**Finding the biaxial strain in the (001) plane that gives AlIn6Sb3As4 (Imm2) a chosen mean nearest-neighbour distance**

We want to find the biaxial strain in the (001) plane at which AlIn6Sb3As4 (Imm2) has a mean nearest-neighbour distance of 2.6465 Å, within 0.0008 Å. To find it, we use calculations with LDA, carried out in VASP. Calculations are available only at the following settings: -1, -0.5, 0, +0.5 and +1 %.

Our starting point is 0 %, which gives 2.6449 Å. The value so far is too low. Since stretching a crystal usually moves its atoms apart, the next setting should lie on the side this indicates, so we try +0.5 %. It gives 2.6491 Å. The results for 0 % and +0.5 % enclose the target of 2.6465 Å. These two settings are neighbours, so there is nothing in between to try, and neither result lies within the tolerance. The closest result is the one for 0 %, namely 2.6449 Å. On a straight line between the two, the target corresponds to roughly +0.19 %.